The following question is considered: at which biaxial strain in the (0001) plane is a density of 2.773 g/cm³ obtained for Li3Sb (P6_3/mmc), within 0.010 g/cm³? It is answered by calculations with rSCAN in GPAW. The settings open to calculation are restricted to 0, +1.2, +2.4 and +3.6 %.

A first calculation is made at +1.2 %, giving 2.908 g/cm³.

Because the current result is too high and stretching a crystal usually lowers its density, the search proceeds to +3.6 %. The value found there is 2.776 g/cm³. This value lies within the tolerance of the target, so the search is concluded after two runs.